Finding the pressure that gives CoNi2PdSi8 (Cm) a chosen lattice parameter c

Goal: a lattice parameter c of 6.7632 Å for CoNi2PdSi8 (Cm), within 0.0040 Å, by choosing the pressure. Method: PET-OMat-S, run in UPET 0.3.1. Runs are available only at 0, 1.5, 3 and 6 GPa.

We begin at 3 GPa. The result is 6.7191 Å. At this point the value is too low. A known fact helps here: pressure usually shortens the lattice parameters. It points the search toward 1.5 GPa. The value for 1.5 GPa is 6.7408 Å. A linear estimate from the last two runs points to about 0.0 GPa. The closest setting we can use is 0 GPa. The result there is 6.7619 Å. The target was 6.7632 Å. This result lies within the tolerance, so we stop after three runs.

For reference, the next table gathers all of these runs in the order in which they were done.

```
pressure (GPa)	c (Å)
3	6.7191
1.5	6.7408
0	6.7619
```